Biaxial strain in the (001) plane as a means of fixing the mean nearest-neighbour distance of ScHf2TaO8 (I-4)

Target: a mean nearest-neighbour distance of 2.0091 Å ± 0.0010 Å for ScHf2TaO8 (I-4). Parameter varied: biaxial strain in the (001) plane. Method: PBEsol, VASP 6.6.1. The available settings are limited to 0, +1, +2 and +3 %, and each run uses one of these.

At 0 % the first result is 2.0013 Å. At this stage the result is too low, and stretching a crystal usually moves its atoms apart. Setting +2 % is therefore run next. It gives 2.0154 Å. On a linear estimate the target lies at about +1.1 %. Of the settings available, +1 % is nearest. It gives 2.0097 Å. With this result inside the tolerance, the search is concluded.